### Crystals that contain copper screened for a given longitudinal speed of sound

The question was which of 13 crystals that contain copper would give a longitudinal speed of sound of 3.681 km/s, with a tolerance of 0.060 km/s. Candidates were calculated one after the other with PET-MAD-S 1.6 in UPET 0.3.1.

Before the search, the mean atomic mass of every candidate was already known. The values are listed here.

\begin{tabular}{lrr}
\hline
candidate & structure & mean atomic mass (u) \\
\hline
InCuSn & I4/mmm & 99.0 \\
Al2CuAgTe4 & Aem2 & 92.0 \\
TaCu5 & P6\_322 & 83.1 \\
Cu2AgPSe4 & I-42m & 72.7 \\
NbCu2Ir & P4/mmm & 103.1 \\
Cu2SeC2SN2 & Pm & 36.3 \\
Mg2CuAuF6 & Fm-3m & 42.3 \\
Zn2Cu3 & R-3m & 64.3 \\
CaCuAs & P-62m & 59.5 \\
CaZn3Cu2 & P6/mmm & 60.6 \\
CuAg2Sn & P-6m2 & 99.5 \\
Cu3AgGe4P4S4 & R3m & 52.6 \\
Cu2GeS3 & Cm & 49.3 \\
\hline
\end{tabular}

We used a trend seen in earlier results for crystals that contain copper: a higher mean atomic mass mostly went with a lower longitudinal speed of sound.

The first candidate was CuAg2Sn, whose longitudinal speed of sound came out at 3.391 km/s.

Because the last result was too low, Al2CuAgTe4, with a lower mean atomic mass of 92.0 u, was calculated next and gave 3.680 km/s.

This was the crystal in question, found after two runs.